## Searching crystals of two elements for a target elastic constant C44

The question here is which of 8 crystals of two elements has an elastic constant C44 of 41 GPa, to within 4 GPa. We calculate the elastic constant C44 for one candidate at a time with r2SCAN in VASP 6.6.1. Earlier calculations give the following volumes per atom for the candidates.

| candidate | structure | volume per atom (Å³) |
|---|---|---|
| ThPt3 | Cu3Au type | 18.8 |
| Si5Sn3 | P-43m | 25.2 |
| InN | rock salt | 12.7 |
| VO2 | rutile | 9.8 |
| Cu7W | Fm-3m | 12.3 |
| ScN | zinc blende | 14.6 |
| BN | rock salt | 5.3 |
| CaGe2 | R-3m | 23.4 |

Earlier results for crystals of two elements show that those with a larger volume per atom mostly have a lower elastic constant C44, which guides the choice. Starting with ScN, the result is 73 GPa. The result is too high. Choosing a larger volume per atom, we take ThPt3, whose volume per atom is 18.8 Å³, and get 42 GPa. This crystal is the one sought, which ends the search after two runs.